Among 10 crystals of space group R-3m, which one reaches a longitudinal speed of sound of 3.03 km/s within 0.10 km/s? The longitudinal speed of sound is calculated for a single candidate at a time, using PET-OMat-S in UPET.

For every candidate we already know the mean atomic mass, given in the following table.

```
candidate	mean atomic mass (u)
HgAsSe2	108.4
CdFe6Si	59.4
ScTlTe2	126.1
CoPdSe2	80.8
Ge2SeS	64.1
Co3Rh	69.9
NbMoSi2	61.3
VGeN2	37.9
NiCuRu2	81.1
V3Mo2N5	41.5
```

Among crystals of space group R-3m, a higher mean atomic mass has mostly gone together with a lower longitudinal speed of sound in earlier results. This helps us decide which candidate to try.

The first candidate is NbMoSi2, and its longitudinal speed of sound comes out as 5.58 km/s. To bring the result down, we choose HgAsSe2, whose mean atomic mass is higher at 108.4 u. The calculation gives 3.01 km/s. With this result inside the tolerance, the search has found its crystal after two runs.